# Thickness of a film with (010) faces as a control on the electron affinity of CsCN (Amm2)

Calculations with r2SCAN in GPAW serve to locate the thickness of a film with (010) faces at which CsCN (Amm2) reaches an electron affinity of 1.09 eV, within 0.01 eV. Only the settings 8.6, 11.5, 14.4 and 17.2 Å were available for the runs.

A first run is made at 8.6 Å and gives 0.95 eV. A value below the target came from the very first run, which used an extreme setting. Only the settings on the opposite side are left, and 14.4 Å is tried next, giving 1.17 eV.

The target lies between the results at 8.6 Å and 14.4 Å, so the next run is at 11.5 Å, between them. It gives 1.08 eV. With this value inside the tolerance, the search stops after three runs.